## The biaxial strain in the (0001) plane at which Bi2Te3 (R-3m) reaches the wanted strain normal to the plane

To find the biaxial strain in the (0001) plane that gives Bi2Te3 (R-3m) a strain normal to the plane of 1.54 % (within 0.20 %), I ran VASP with PBE+D3(BJ) at several settings. Keep in mind that the settings are limited to -2, -1, +1 and +2 %.

I started at −1 %. That gave 1.06 %.
So far the value is too low. Since a crystal that is stretched in a plane usually gets thinner across it, the next setting should be −2 %. It gives 2.21 %.
The search ends without a match. The target of 1.54 % lies between the results for −2 % and −1 %, which are neighbouring settings. Both miss the tolerance. −1 % comes closest, with 1.06 %. A line between the two points gives about −1.4 %.